We search for the strain along [001] under uniaxial stress at which the uniaxial stress of HfSi5N8 (I-4) reaches 2.2 GPa within 0.2 GPa, computing each run with GFN1-xTB in tblite. Runs are possible only at -1.6, -0.8, +0.8 and +1.6 %, and the search therefore stays within this set.

We begin with a run at -1.6 %. It gives -2.1 GPa.
So far the value is too low. We know that more stretching needs more tensile stress. The next run therefore uses +0.8 % and returns 1.1 GPa.
From a linear estimate through the last two points, the target lies at about +1.63 %. At the nearest setting, +1.6 %, we find 2.2 GPa.
The result meets the target of 2.2 GPa within the tolerance, so the search stops here.